## Selection of a crystal with a prescribed formation energy from crystals of four elements

This record addresses the following question: which of 12 crystals of four elements has a formation energy of -0.4367 eV/atom, within 0.1000 eV/atom? The formation energy is calculated for one candidate at a time with PBE in CP2K 2026.2. Values of mean nearest-neighbour distance from earlier calculations are available for all candidates and are shown here.

```
candidate,mean nearest-neighbour distance (Å)
K2TaSbO6 (Fm-3m),2.1675
Zn8Te3Se2S3 (Pm),2.4632
Na2CdGeO4 (Pmm2),2.1382
Mg2Zn3CdO6 (Cm),2.0234
GaIn2As2P (P3m1),2.5528
Li4YVO6 (C2),1.9881
BaSrZr2Te6 (P-6m2),3.1068
CoNi2IrSi8 (P2/m),2.3429
ZrHf2NbO8 (Pmm2),2.0607
Y2TaNbO8 (P1),2.0296
Ga5InAs5N (P3m1),2.4088
Al2GaAs2P (I-4m2),2.4429
```

Earlier results for crystals of four elements show that those with a larger mean nearest-neighbour distance mostly have a higher formation energy. This guides the choice of the next candidate. The search starts with Ga5InAs5N, which gives -0.1389 eV/atom. To bring the result down, a crystal with a smaller mean nearest-neighbour distance is chosen, namely CoNi2IrSi8 at 2.3429 Å, and it yields -0.3712 eV/atom. This value lies within the tolerance, which identifies the crystal sought. The search stops after two runs.